# Searching over the share of Te replaced by S for a wanted lattice parameter c of Zn2TeSe (P2)

At which share of Te replaced by S does the lattice parameter c of Zn2TeSe (P2) reach 9.013 Å, within 0.030 Å? We answer this with calculations using PBEsol in the unnamed plane-wave code. Settings in between cannot be run. The allowed settings are 0, 33.3, 66.7 and 100 %.

The first setting tried is 33.3 %. It yields 9.098 Å.

The result is above the target. We do not yet know the direction. A second run at 66.7 % gives 8.935 Å.

The search ends without a match. The results for 33.3 % and 66.7 % lie on either side of 9.013 Å. Both miss the tolerance. We report 66.7 %, with 8.935 Å, as the closest. Between the two results, a straight line reaches 9.013 Å at about 51 %.